We want the strain along [1-100] under uniaxial stress at which Ga3AlAs4 (R3m) has a density of 4.854 g/cm³. A deviation of up to 0.006 g/cm³ is acceptable. The calculations use PBEsol in VASP 6.6.1. Runs are available only at 0, +1.5, +3 and +4.5 %.

We begin at +3 %. The result is 4.812 g/cm³. So far the value is too low. We know that stretching a crystal usually lowers its density. The search therefore moves to 0 %. The result is 4.889 g/cm³. A straight line through the last two runs reaches the target at about +1.4 %. The nearest available setting is +1.5 %. It gives 4.851 g/cm³. The target was 4.854 g/cm³. This result lies within the tolerance, so we stop after three runs.